## Selecting from crystals that contain oxygen by effective hole mass

Using PBEsol in Quantum ESPRESSO, the effective hole mass is calculated candidate by candidate until one of the 11 crystals that contain oxygen comes within 0.10 mₑ of 1.70 mₑ. Each candidate's minimum direct gap comes from earlier calculations and is shown in the following table.

```
candidate	structure	minimum direct gap (eV)
BaLaScO4	I4mm	3.04
CsClO3	R3m	5.19
LiAuO	Cmme	1.38
Hf2SiGeO8	I-4m2	4.83
Na6SbAsO8	P23	2.61
Nb2B2SO7	Cm	1.15
YAuO2	P6_3/mmc	2.61
YScTi2O7	C2	3.86
Sr4Sb2O	I4/mmm	1.02
BaSrCdO3	Imm2	0.80
ZnBe3O4	Amm2	3.56
```

Within crystals that contain oxygen, earlier results point to a larger effective hole mass for those with a larger minimum direct gap, in most cases. This serves as a guide in the search.

First in line is YAuO2, with an effective hole mass of 0.79 mₑ. Too low. The search turns to YScTi2O7, whose minimum direct gap of 3.86 eV is larger, and finds 1.64 mₑ. This crystal is the one that was looked for, found after two runs.